Finding the biaxial strain in the (001) plane that gives MgZnCd2S4 (Pm) a chosen density

At which biaxial strain in the (001) plane does the density of MgZnCd2S4 (Pm) come to 4.086 g/cm³, within 0.007 g/cm³? The following runs with PBEsol in the unnamed plane-wave code settle this. The available settings are -1.2, 0, +1.2 and +2.4 %. Calculations at any other setting cannot be requested.

The search begins with a run at 0 %, which gives 4.041 g/cm³. The current value is too low. Since stretching a crystal usually lowers its density, the next setting has to lie on the side that corrects this, which is -1.2 %. It gives 4.087 g/cm³. The result is within the tolerance, which ends the search.